We have 10 crystals of space group Imm2 that contain oxygen and want one whose band gap is 2.5 eV, give or take 0.2 eV. The band gap is calculated with PBE in GPAW, one candidate at a time.

We already have the formation energy for all candidates from earlier work, as follows.

```
candidate  formation energy (eV/atom)
BaCaHf2O6                      -3.280
BaSrZr2O6                      -3.284
BaSrTi2O6                      -3.087
LaYAl2O6                       -3.247
ScPb2BiO6                      -1.597
Mg3ZnO4                        -2.327
CaRu2PbO6                      -1.353
MgZn2O3                        -1.813
BaCaTi2O6                      -3.056
BaSrCuO3                       -1.960
```

We lean on earlier results for crystals of space group Imm2 that contain oxygen, in which a higher formation energy mostly goes together with a smaller band gap. First up is CaRu2PbO6, with a band gap of 0.0 eV. The value is too low, so we went for Mg3ZnO4, which has a lower formation energy of -2.327 eV/atom. It gives 2.4 eV. This is the one we were looking for, found after two runs.